### Finding the share of Ga replaced by B at which AlGa3P4 (P-43m) reaches a target density

The question here is at which share of Ga replaced by B the density of AlGa3P4 (P-43m) reaches 3.230 g/cm³, within 0.050 g/cm³. Calculations with PBEsol in VASP 6.6.1 are used to answer it. Only the settings 0, 33.3, 66.7 and 100 % were available for the runs.

A first run is made at 100 % and gives 2.780 g/cm³.

Because the opening run already used the outermost setting and came out too low, the search could move in one direction only. The next run used 66.7 %, with the result 3.226 g/cm³. Here the tolerance is met, and the search stops after two runs in total.